The task is to find the biaxial strain in the (0001) plane at which CoMo (R-3m) has a strain normal to the plane of -1.1 %, to within 0.1 %. The calculations use PET-OMat-S in UPET. The available settings are -1.5, -0.75, +0.75 and +1.5 %, and no others can be used for a run.

We start at +0.75 % and obtain -0.5 %.

The current value is too high, and since a crystal that is stretched in a plane usually gets thinner across it, we choose +1.5 % for the next run. It yields -1.1 %. This is close enough to -1.1 %, so the search is complete after two runs.